Among 15 crystals of space group F-43m that contain silver, one with a shear modulus of 64.3 GPa is sought. The tolerance is 1.0 GPa. Calculations use PET-MAD-S 1.6 in UPET 0.3.1 and cover one candidate per run. The volume per atom of each candidate is known from earlier calculations. The values are listed below.

| candidate | volume per atom (Å³) |
|---|---|
| TlAgGeF6 | 16.84 |
| BaLaAg4 | 24.19 |
| KAgSnF6 | 18.48 |
| LuYAgOs | 20.69 |
| AlCuAgPd | 14.27 |
| AlCu2Ag | 13.58 |
| TiCu4Ag | 13.09 |
| Al5AgTe8 | 28.32 |
| RbKAlAgF6 | 14.92 |
| CsRbInAgF6 | 18.22 |
| CsRbInAgI6 | 41.28 |
| CsRbInAgCl6 | 28.69 |
| Li2AlAg | 15.45 |
| LiMgAgSn | 18.60 |
| Cu4AgSn | 14.21 |

Among crystals of space group F-43m that contain silver, a larger volume per atom mostly goes with a lower shear modulus. Earlier results show this. The search uses it as a guide.

The first calculation is for CsRbInAgF6. The result is 14.6 GPa.

The result falls short. The search moves to a smaller volume per atom. The candidate is TiCu4Ag, at 13.09 Å³. The result is 64.6 GPa.

The tolerance is met. This crystal is the result of the search.